To find a crystal among 11 crystals that contain carbon with a Fermi velocity of 6.944 ×10⁵ m/s (within 0.200 ×10⁵ m/s), candidates were calculated one after another at the AM05 level using SIESTA. All calculations were carried out on structures that had been relaxed beforehand using PBE.

The table below gives the known mean atomic mass for all candidates.

```
candidate  structure  mean atomic mass (u)
NbSiC2           R3m                 36.25
VCrCN            R3m                 32.24
Zr2CN         P4/mmm                 52.12
NbWC2           R-3m                 75.19
NbVCN           P3m1                 42.47
CrRuCN           R3m                 44.77
CrWCN            R3m                 65.46
TiNbC2          R-3m                 41.20
TaC        rock salt                 96.48
VC         rock salt                 31.48
ZrC        rock salt                 51.62
```

Among crystals that contain carbon, a higher mean atomic mass has mostly gone with a higher Fermi velocity in earlier results, and the choice of candidates is guided by this. The search starts with TaC, which yields a Fermi velocity of 9.597 ×10⁵ m/s. With the result above the target, we turned to CrWCN, whose mean atomic mass of 65.46 u is lower, and found 3.875 ×10⁵ m/s. A linear estimate from the last two results places the target near a mean atomic mass of 82.10 u. The closest remaining candidate is NbWC2, with 75.19 u. It gives 6.971 ×10⁵ m/s. As this value agrees with 6.944 ×10⁵ m/s within the tolerance, this is the crystal sought, and the search ends here.